We search 12 films with (100) faces that contain silicon for a work function of 3.28 eV, within 0.05 eV, running PBE in VASP on a single candidate at each step.

Earlier calculations provide the following values of the mean nearest-neighbour distance for the candidates.

```
candidate	crystal structure	film	mean nearest-neighbour distance (Å)
ZrTiSi2(100)	Pmn2_1	3.7 Å	2.5229
TiTa2VSi4(100)	–	7 Å, V at the surface	2.5364
TiSi(100)	–	10 Å, Si at the surface	2.4637
Ni2RuSi6(100)	I4/mmm	3.9 Å	2.3339
HfMoSi(100)	Pnma	10.4 Å	2.5702
TiTaSiGe(100)	Pmmn	3.6 Å	2.5844
Ti2CoNiSi2(100)	Pmn2_1	3.7 Å	2.3332
Al2WMoSi2(100)	–	8 Å, Al at the surface	2.6047
BaCa2Si3(100)	–	8 Å, Ca at the surface	2.8237
CoAuSi2(100)	Pmn2_1	10.5 Å	2.3027
Ni4Si3Ge(100)	–	10 Å, Ge at the surface	2.3133
HfTiSi2(100)	Pmn2_1	7.4 Å	2.4978
```

For films with (100) faces that contain silicon, earlier results indicate that the mean nearest-neighbour distance and the work function mostly move in opposite directions. The search therefore picks candidates by their mean nearest-neighbour distance. First, we calculate CoAuSi2(100) and obtain 4.73 eV. Since the value is too high, the next choice is Al2WMoSi2(100), with a larger mean nearest-neighbour distance of 2.6047 Å. The calculation returns 3.30 eV. That identifies the crystal in question, which ends the search after two runs.